You want to know which of 10 crystals of four elements comes to a band gap of 5.667 eV, give or take 0.200 eV. I work through them one at a time with PBE+D2 in Quantum ESPRESSO. The geometries are those relaxed with PBEsol, a separate step with another method. The table below lists the mean atomic mass of each candidate, which is already known.

| candidate | mean atomic mass (u) |
|---|---|
| AlGa2Sb2P (I-4m2) | 73.49 |
| LiH2ClO (Cmcm) | 12.08 |
| Cr4AlSnC2 (P-6m2) | 47.21 |
| Cd4TeSeS2 (Pm) | 90.04 |
| Sr2H2BrCl (P4mm) | 48.77 |
| SrZnH2F2 (Cmmm) | 32.17 |
| MgCu2GeTe4 (I-4) | 91.80 |
| ScAlInN3 (C2/m) | 38.13 |
| GaBSbP (R3m) | 58.32 |
| Sr2ZrTiO6 (P4/mbm) | 41.03 |

The choice follows a trend from earlier results for crystals of four elements: a higher mean atomic mass mostly comes with a smaller band gap. First comes Sr2H2BrCl. Its band gap is 3.856 eV. The value is too low. Next is LiH2ClO, with a lower mean atomic mass of 12.08 u, and it gives 5.688 eV. It falls within the tolerance, so this crystal is the one, found after two runs.